The task is to find, among 9 crystals of space group P6_3/mmc, one with a maximum zone-centre phonon frequency without LO shift of 126.6 cm⁻¹, give or take 20.0 cm⁻¹. Candidates are calculated one by one with r2SCAN in VASP 6.6.1.

The volume per atom of every candidate is known from earlier calculations and is listed here.

```
candidate  volume per atom (Å³)
Ti3Al                    16.562
Nb2PbC                   16.548
Nb2GeC                   14.348
Ti3Ga                    16.175
ThRh2                    18.978
PbTe                     43.089
TaSi                     20.701
ThHg2                    25.994
Nb2SnC                   15.893
```

Among crystals of space group P6_3/mmc, a larger volume per atom has usually gone together with a lower maximum zone-centre phonon frequency without LO shift. That pattern steers the search.

First up is TaSi: its maximum zone-centre phonon frequency without LO shift comes out at 465.3 cm⁻¹.

Too high, so we turn to a larger volume per atom, choosing PbTe (43.089 Å³), which gives 101.4 cm⁻¹.

That is too low, so the next candidate should have a smaller volume per atom: ThHg2, with 25.994 Å³. It gives 132.5 cm⁻¹.

That settles it: this is the crystal that meets the target of 126.6 cm⁻¹.